### Locating a crystal of a given effective hole mass among crystals with the wurtzite structure

Which of 12 crystals with the wurtzite structure reaches an effective hole mass of 0.282 mₑ within 0.010 mₑ? We answer this by calculating each candidate in turn with LDA in VASP 6.6.1. Previous calculations supply the band gap for each candidate, listed here.

| candidate | band gap (eV) |
|---|---|
| GaP | 1.300 |
| CdSe | 0.474 |
| BP | 0.804 |
| AlSb | 0.974 |
| AlAs | 1.633 |
| GaAs | 0.520 |
| BAs | 1.049 |
| ZnO | 0.787 |
| BN | 4.917 |
| AlP | 1.795 |
| GaN | 2.113 |
| CuH | 0.587 |

The search draws on earlier results for crystals with the wurtzite structure, in which the effective hole mass is mostly larger where the band gap is larger.

GaAs comes first and gives 0.090 mₑ.

The value falls short, so we move to AlP, with a larger band gap of 1.795 eV. It returns 0.448 mₑ.

A linear estimate from the last two results suggests a band gap of about 1.204 eV. Among those left, GaP is nearest, at 1.300 eV. Its result is 0.259 mₑ.

A linear estimate from the last two results suggests a band gap of about 1.360 eV. Among those left, AlAs is closest with 1.633 eV. Its result is 0.288 mₑ.

This crystal is the one the search looks for, so it ends here.